We want the lattice parameter c of Si2Bi2O (I4/mmm) to come to 10.436 Å, within 0.020 Å, by changing the pressure. Calculations with PBE in Quantum ESPRESSO show when it does. Keep in mind that runs can be done at 0, 1, 2 and 3 GPa and nowhere in between.

The search begins at 0 GPa, which gives 10.670 Å. Because pressure usually shortens the lattice parameters, a value that is too high points to 1 GPa. That run gives 10.544 Å.

Draw a straight line through the last two results: it hits the target near 1.9 GPa. The nearest setting we can use is 2 GPa, and it gives 10.422 Å. That is close enough to the target of 10.436 Å, and we are done after three runs.

The runs described above appear below in the same order as they were made.

| pressure (GPa) | c (Å) |
|---|---|
| 0 | 10.670 |
| 1 | 10.544 |
| 2 | 10.422 |